Finding the share of Pt replaced by Pd at which YbPt5 (P6/mmm) reaches the wanted maximum zone-centre vibration frequency

Goal: the share of Pt replaced by Pd at which the maximum zone-centre vibration frequency of YbPt5 (P6/mmm) reaches 239.8 cm⁻¹, within 1.0 cm⁻¹. Calculations with SevenNet-0 in SevenNet 0.13.0 answer this. The available settings are limited to 20, 60, 80 and 100 %.

Run 1 at 80 % gives 254.6 cm⁻¹. The value is too high. With one run the direction is unknown, so we try 100 %, which gives 269.7 cm⁻¹. A linear estimate from the last two runs puts the target near 60 %. We run at 60 %, the closest available setting, and get 246.5 cm⁻¹. The last step moved toward the target without reaching it. At 20 %, further on, the result is 240.1 cm⁻¹. This is within tolerance of the target, so the search ends.

The table lists every run above in the order it was made.

| share replaced (%) | max. vibration at Γ (cm⁻¹) |
|---|---|
| 80 | 254.6 |
| 100 | 269.7 |
| 60 | 246.5 |
| 20 | 240.1 |